**Finding the pressure that gives ZrHfGe2O8 (Pmm2) a chosen band gap**

I tried to determine the pressure at which ZrHfGe2O8 (Pmm2) reaches a band gap of 3.016 eV, allowing a deviation of 0.020 eV. All runs were done with GLLB-SC in GPAW. Before these calculations, I had relaxed the crystal structures with PBE+D3(BJ). Only 0, 2, 4 and 8 GPa could be used as settings in my runs.

For a starting point I chose 0 GPa. This gave 2.657 eV.

I began with the extreme setting, but the value it gave was too low. All remaining settings lay on one side of it. With 2 GPa I obtained 2.751 eV.

Using the last two runs for a linear estimate, I expected the target at roughly 7.6 GPa. At 8 GPa, the closest setting I had, the result was 3.027 eV.

Since this lies within the tolerance, I took it as the final result and stopped.

All of the runs from this section are summarised below in the order they were made.

\begin{tabular}{lr}
\hline
pressure (GPa) & band gap (eV) \\
\hline
0 & 2.657 \\
2 & 2.751 \\
8 & 3.027 \\
\hline
\end{tabular}